Among 12 crystals that contain nickel, a crystal with a density of states near the Fermi level of 1.35 states/eV per atom, within 0.04 states/eV per atom, was sought. The density of states near the Fermi level was calculated for one candidate at a time with vdW-DF in SIESTA. The structures used in these calculations had previously been relaxed with PBE. For all candidates, the mean atomic mass is already known and is given in the following table.

\begin{tabular}{lr}
\hline
candidate & mean atomic mass (u) \\
\hline
FeNi2Pt (P4mm) & 92.08 \\
CoNi2Pt (P4mm) & 92.85 \\
Ni3PdSi4 (Pm) & 49.35 \\
NiGe (Pnma) & 65.66 \\
Al2NiAg (C2/m) & 55.13 \\
Ni2PdPt (P4mm) & 104.72 \\
Fe2CoNiB4 (Pm) & 34.07 \\
FeCoNi (P2/m) & 57.82 \\
CoNi2Pd (P-6m2) & 70.68 \\
BaNiSnTe4 (I-4) & 117.88 \\
Co2NiSiGe (P-6m2) & 55.45 \\
NiPd (R-3m) & 82.56 \\
\hline
\end{tabular}

For crystals that contain nickel, earlier results indicate that the density of states near the Fermi level tends to be higher when the mean atomic mass is higher. This was used to select the next candidate.

For CoNi2Pd, the first candidate, the calculated density of states near the Fermi level is 1.27 states/eV per atom. The result is too low. The next candidate, FeNi2Pt, has a higher mean atomic mass (92.08 u) and gives 1.17 states/eV per atom. Against the rule of thumb, FeNi2Pt lies further from the target. Other factors than the mean atomic mass evidently matter. The search continues. Since the value falls short of the target, Ni2PdPt was taken next because of its higher mean atomic mass of 104.72 u. The result is 1.41 states/eV per atom. A straight line through the last two results puts the target at a mean atomic mass of about 101.56 u. Of the remaining candidates, CoNi2Pt (92.85 u) comes nearest and gives 1.32 states/eV per atom. With this result within the tolerance, the search is complete. It required four runs.